### Finding the right Fermi velocity among crystals of space group I-4m2

Which of 11 crystals of space group I-4m2 has a Fermi velocity of 11.715 ×10⁵ m/s, within 0.400 ×10⁵ m/s? We calculate the Fermi velocity for one candidate at a time with r2SCAN in GPAW.

Earlier calculations give the mean nearest-neighbour distance of each candidate, as listed below.

```
candidate,mean nearest-neighbour distance (Å)
SiSn,2.77
AlSb,2.82
MgGaIn2,3.12
InSb,3.04
MgGaCu2,2.67
TlAgSe2,2.75
MgTi2Ga,2.77
GaSb,2.84
TlAuSe2,2.72
GaSi,2.59
SiPb,2.88
```

For crystals of space group I-4m2, a larger mean nearest-neighbour distance has mostly gone along with a higher Fermi velocity in earlier results. That trend guides which candidate to try.

The first candidate is GaSb, with a Fermi velocity of 12.867 ×10⁵ m/s. That is too high, so we turn to a crystal with a smaller mean nearest-neighbour distance: AlSb, whose mean nearest-neighbour distance is 2.82 Å. It gives 12.051 ×10⁵ m/s. That settles it: this is the crystal the search set out to find.